**Search over biaxial strain in the (10-10) plane for a set minimum direct gap in SiGe (P-6m2)**

The aim is to find the biaxial strain in the (10-10) plane at which the minimum direct gap of SiGe (P-6m2) reaches 0.411 eV, to within 0.007 eV. Calculations with PBE in VASP are used for this. Calculations are restricted to -1.5, -1, -0.5 and 0 %, with no values in between.

The first run, at −1.5 %, gives 0.314 eV. Too low at the first, end-of-range setting. That leaves settings on one side only. The next, −1 %, gives 0.365 eV.

From the last two runs, a linear estimate places the target at roughly −0.55 %. The run at −0.5 %, the nearest setting, yields 0.411 eV. This is within the tolerance, so the search ends.